Calculations with PBE+D3(BJ) in VASP locate the shear strain between [1-100] and [11-20] at which the minimum direct gap of ZrHfO4 (P-3m1) comes to 4.352 eV, accepting a deviation of 0.020 eV. We compute this quantity only at 0, +2.25, +4.5 and +6.75 %.

A first calculation at 0 % gives 4.425 eV. Because the first run sits at an extreme setting and its value exceeds the target, every remaining candidate lies on one side. The next run uses +4.5 % and yields 4.251 eV. Drawing a straight line through the two latest results places the target at about +1.9 %. At the nearest setting, +2.25 %, we find 4.363 eV. With this value inside the tolerance around the target of 4.352 eV, the search concludes.